Which of 15 crystals that contain tantalum has a Young's modulus of 566 GPa, within 20 GPa? The Young's modulus is calculated with PET-OMat-S in UPET 0.3.1, one candidate at a time. The following table collects the volume per atom of the candidates from earlier calculations.

| candidate | volume per atom (Å³) |
|---|---|
| TaNb3N4 (Pm) | 13.311 |
| BaSrTa2O6 (P4/mmm) | 13.740 |
| TaVN2 (Imm2) | 9.853 |
| TaSnPbC (P3m1) | 21.590 |
| TaVN (P4/nmm) | 11.756 |
| TaW3N4 (P-3m1) | 10.479 |
| Ti2TaSiC4 (P3m1) | 12.858 |
| TaNb5N6 (P-62m) | 10.900 |
| TiTaNbC3 (I4mm) | 10.990 |
| Ta2VO6 (Cmmm) | 11.981 |
| TaCoRhIr (Pmmm) | 14.050 |
| ZrTa2CrW2 (C2/m) | 17.475 |
| Ta5Mo3 (P4/mmm) | 17.181 |
| Ta2VC3 (Immm) | 10.610 |
| Ti2TaVSi4 (Pmm2) | 14.760 |

For crystals that contain tantalum, previous results suggest a simple guide: where the volume per atom is larger, the Young's modulus is mostly lower. The candidates are picked with this in mind.

The first candidate is TiTaNbC3, with a Young's modulus of 441 GPa.

Since the result lies below the target, we turn to a crystal with a smaller volume per atom. This is TaVN2, at 9.853 Å³, and it gives 554 GPa.

The result for TaVN2, 554 GPa, meets the target. In total the search needed two runs.